The task was to identify which of 8 crystals that contain cadmium has a shear modulus of 20 GPa within 2 GPa. The shear modulus was computed successively for individual candidates with PBEsol in VASP. Earlier calculations provide the formation energy for all candidates, as summarised below.

```
candidate           formation energy (eV/atom)
Mg2ZnCdO4 (P4/mmm)                     −1.9164
Mg2ZnCdS2O2 (Pm)                       −1.4640
MgZnCdO3 (P-3m1)                       −1.7252
ZnCdSe2 (Pmc2_1)                       −0.6016
MgZn2CdO4 (R3m)                        −1.6387
Zn3CdF8 (C2/m)                         −2.2513
Li4ZnCdCl8 (F-43m)                     −1.5462
MgCd2HgTe4 (I-4)                       −0.4244
```

For crystals that contain cadmium, earlier results indicate that the shear modulus is mostly lower where the formation energy is higher. The search made use of this relation.

1. For Zn3CdF8, the first candidate, the calculation yields 31 GPa.
2. To lower the result, we selected a crystal with a higher formation energy: Mg2ZnCdO4, at −1.9164 eV/atom. Its calculation yields 81 GPa.
3. The value for Mg2ZnCdO4 departs further from the target, against the expected trend, so the formation energy evidently does not determine the outcome alone. Since the result is too high, MgCd2HgTe4, whose formation energy is higher at −0.4244 eV/atom, was calculated next, giving 13 GPa.
4. Linear estimation from the two most recent results points to a formation energy of about −0.5780 eV/atom. Among the remaining crystals, ZnCdSe2, with −0.6016 eV/atom, is closest and gave 20 GPa.

This agrees with the target of 20 GPa within the tolerance, so this crystal is the one sought, identified after four runs.